**Share of Se replaced by S as a means of setting the formation energy of ZrHf3Te4Se4 (Cm)**

The aim is to identify the share of Se replaced by S for which ZrHf3Te4Se4 (Cm) exhibits a formation energy of -1.098 eV/atom within 0.008 eV/atom. The calculations employ PBE+D3(BJ) as implemented in VASP. The available runs are restricted to settings of 0, 25, 50, 75 and 100 %.

The search starts at 25 % and returns -1.115 eV/atom.

The result falls short of the target. As the direction of the dependence is not yet known, a further run at 75 % is performed, yielding -1.199 eV/atom.

Since the previous step led away from the target, the next calculation is placed on the other side, at 0 %, yielding -1.075 eV/atom.

The search concludes without a suitable setting. Between the neighbouring settings 0 % and 25 % the result passes through the target of -1.098 eV/atom, yet neither value is within the tolerance. Of the two, 25 % comes closest, with -1.115 eV/atom, and a linear estimate places the target at roughly 14 %.

All runs described above are collected in the table below, in chronological order.

\begin{tabular}{lr}
\hline
share replaced (\%) & formation energy (eV/atom) \\
\hline
25 & -1.115 \\
75 & -1.199 \\
0 & -1.075 \\
\hline
\end{tabular}